**Finding the thickness of a film with (100) faces that gives HfW (Cmmm) the wanted mean nearest-neighbour distance**

I looked for the thickness of a film with (100) faces at which HfW (Cmmm) has a mean nearest-neighbour distance of 2.7955 Å, allowing 0.0030 Å either way, using MACE-MPA-0 in MACE. Runs are possible only at the following settings: 6.7, 8.3, 10 and 11.7 Å.

A first run at 10 Å gave a value of 2.7757 Å. This value is too low. As one run does not show which way to go, I tried 8.3 Å next, which gave 2.7747 Å.

The value moved the wrong way. Going instead to 11.7 Å, on the opposite side, gave 2.7940 Å. With this result the target is met within the tolerance, after three runs.

Below is a table of all the runs mentioned, kept in their original order.

| thickness (Å) | mean nearest-neighbour distance (Å) |
|---|---|
| 10 | 2.7757 |
| 8.3 | 2.7747 |
| 11.7 | 2.7940 |